Selecting from single layers on the basis of electron affinity

Which of 12 single layers has an electron affinity of 3.43 eV, within 0.10 eV? The electron affinity is calculated with PBE+D3 in GPAW 26.7.0 for one candidate at a time. Structural relaxation preceded these calculations and was done with PBE+D3(BJ). Earlier calculations provide the band gap for every candidate, as collected in the following table.

| candidate | band gap (eV) |
|---|---|
| MgZnCl4 | 4.581 |
| MgZnH4O4 | 2.498 |
| As2O3 | 4.244 |
| BiSbI6 | 2.306 |
| SiP | 1.970 |
| Bi2Se3 | 0.929 |
| AuBr | 2.158 |
| Sb4Te3Se3 | 0.375 |
| InTe | 1.616 |
| GaIn2Se3 | 1.617 |
| CuTe2Cl | 0.689 |
| As2Se3 | 0.807 |

The choice is guided by earlier results for single layers: in these, a larger band gap mostly comes with a smaller electron affinity.

1. First comes As2O3, with an electron affinity of 1.46 eV.
2. That is too low, so a crystal with a smaller band gap comes next: SiP, whose band gap is 1.970 eV. It gives 3.62 eV.
3. On a straight line through the two latest results, the target lies near a band gap of 2.170 eV. Among the remaining candidates, AuBr (2.158 eV) is closest and yields 2.96 eV.

Taken together, the results so far and the rule guiding the search place the sought crystal at a band gap between 1.970 eV and 2.158 eV. None of the candidates not yet computed falls in that range, so the search closes after three runs without a match. The nearest value came from SiP, at 3.62 eV.